Calculations with PBE in PySCF 2.15.1 were run to find the strain along a shortest lattice vector under uniaxial stress that brings the band gap of As2Te3 (single layer) to 0.608 eV, within 0.007 eV. Geometries come from an earlier relaxation with PBEsol. Calculations can only be run at -1.5, -0.75, 0, +0.75 and +1.5 %.

With the first setting, −0.75 %, the value is 0.687 eV. With the value above the target and only one run so far, a second run at 0 % is needed. It yields 0.649 eV. A straight line through the last two runs reaches the target at about +0.81 %. The nearest available setting is +0.75 %, which gives 0.626 eV. Drawing a straight line through the last two results puts the target near +1.34 %, so the next run is at +1.5 %. It gives 0.593 eV. The search ends without a match. Between +0.75 % and +1.5 %, which are neighbours among the available settings, the target of 0.608 eV is bracketed, yet both results miss the tolerance. The nearer one belongs to +1.5 % (0.593 eV), and linear interpolation puts the target at about +1.16 %.